# Finding the strain along [0001] under uniaxial stress at which GaAlAs2 (P3m1) reaches a target mean nearest-neighbour distance

Calculations with PET-OMAD-S in UPET 0.3.1 are used to find the strain along [0001] under uniaxial stress at which the mean nearest-neighbour distance of GaAlAs2 (P3m1) equals 2.457 Å to within 0.001 Å. Only the settings 0, +1.2, +2.4 and +3.6 % were available for the runs.

The first run, at 0 %, gives 2.454 Å. It is known that stretching a crystal usually moves its atoms apart. With the present value too low, the next run therefore uses +2.4 %, which yields 2.460 Å. Linear estimation from the last two runs gives about +1.2 %. Of the available settings, +1.2 % lies nearest, and it yields 2.457 Å. Here the tolerance is met, and the search stops after three runs in total.

The table below lists all runs described above, in the order in which they were carried out.

| strain (%) | mean nearest-neighbour distance (Å) |
|---|---|
| 0 | 2.454 |
| 2.4 | 2.460 |
| 1.2 | 2.457 |